It is to be determined which of 11 aluminium-doped crystals that contain oxygen reaches a change in volume per atom of -1.42 %, with a tolerance of 0.30 %. The calculations are run one candidate at a time in SevenNet, with SevenNet-0+D3(BJ). For reference, distance to the site's neighbours is listed below for all candidates, taken from calculations made earlier.

| candidate | crystal structure | defect | mean distance to neighbours (Å) |
|---|---|---|---|
| MgZnSiO4 | I2_12_12_1 | Al-doped, cell of 28 atoms | 1.80 |
| SnSiO4 | Cmmm | Al-doped, cell of 24 atoms | 1.94 |
| ZrZnO3 | R3c | Al-doped, cell of 40 atoms | 1.89 |
| CdSbO3 | R3 | Al-doped, cell of 40 atoms | 2.01 |
| SrSnO3 | Pnma | Al-doped, cell of 40 atoms | 1.97 |
| HfSiO4 | F-43m | Al-doped, cell of 24 atoms | 1.76 |
| Sc2Si2O7 | C2/m | Al-doped, cell of 33 atoms | 1.76 |
| MgZnO2 | P-4m2 | Al-doped, cell of 32 atoms | 1.81 |
| Pb3O4 | Pbam | Al-doped, cell of 28 atoms | 1.99 |
| Si3SnO8 | Cmmm | Al-doped, cell of 24 atoms | 1.91 |
| TiO2 | I4_1/amd | Al-doped, +2.4% biaxial strain in the (001) plane, cell of 24 atoms | 1.78 |

For aluminium-doped crystals that contain oxygen, earlier results indicate that the change in volume per atom is mostly smaller when the distance to the site's neighbours is larger. This trend was applied when selecting candidates.

1. The first candidate is Al-doped Si3SnO8, for which 2.83 % is obtained.
2. Since the value is too high, a larger distance to the site's neighbours is looked for. Al-doped Pb3O4 (1.99 Å) is chosen and gives -3.71 %.
3. Following a straight line through the last two results, a distance to the site's neighbours of about 1.96 Å should fit. Al-doped SrSnO3, with 1.97 Å, is the nearest remaining and gives -2.34 %.
4. Fitting a straight line to the last two results gives a distance to the site's neighbours of about 1.96 Å. So Al-doped SnSiO4 is next, at 1.94 Å. Its result is 2.38 %.

Search outcome: no match. According to the guiding rule and the values computed so far, the wanted crystal should have a distance to the site's neighbours in the range 1.94 Å to 1.97 Å. No candidate left untested falls within this range. The closest value, -2.34 %, was given by Al-doped SrSnO3.